The task is to find, among 8 crystals that contain potassium, one with a band gap of 4.5 eV, give or take 0.1 eV. Each candidate is calculated in turn with LDA in ABINIT. Before these calculations, the structures had already been relaxed with PBE.

Each candidate comes with a known mean atomic mass:

| candidate | structure | mean atomic mass (u) |
|---|---|---|
| K4LiGaF8 | C2/m | 28 |
| CsKI2 | P-3m1 | 106 |
| KLiHI | P4mm | 43 |
| K4LiInF8 | C2/m | 31 |
| KNbO3 | R3m | 36 |
| KLi2AgF4 | I-4 | 30 |
| KYS2 | R-3m | 48 |
| K4LiAlF8 | C2/m | 24 |

For crystals that contain potassium, the mean atomic mass and the band gap tend to move in opposite directions. Earlier results show that a higher mean atomic mass mostly means a smaller band gap. The search follows that hint.

1. The first calculation is for CsKI2. It yields 3.4 eV.
2. The result falls short. We turn to a crystal with a lower mean atomic mass: KLiHI, at 43 u. Its result is 3.6 eV.
3. The result is too low. The next pick is K4LiGaF8, with a lower mean atomic mass of 28 u. It returns 4.5 eV.

That makes this crystal the answer. It took three runs to find it.